### Finding the biaxial strain in the (001) plane at which ZrRu (CsCl type) reaches a given maximum zone-centre phonon frequency without LO shift

At which biaxial strain in the (001) plane does the maximum zone-centre phonon frequency without LO shift of ZrRu (CsCl type) come to 190.2 cm⁻¹, to within 1.0 cm⁻¹? We answer this question with PBEsol calculations in the unnamed plane-wave code. The admissible settings for a run are -3, -1.5, 0 and +1.5 %. No other values can be treated.

The first run, at −3 %, gives 204.2 cm⁻¹. The first run was made at the extreme setting, and the value obtained is too high. Only settings on one side remain, so 0 % is taken next. It gives 190.4 cm⁻¹. This value is close enough to 190.2 cm⁻¹, and the search is complete after two runs.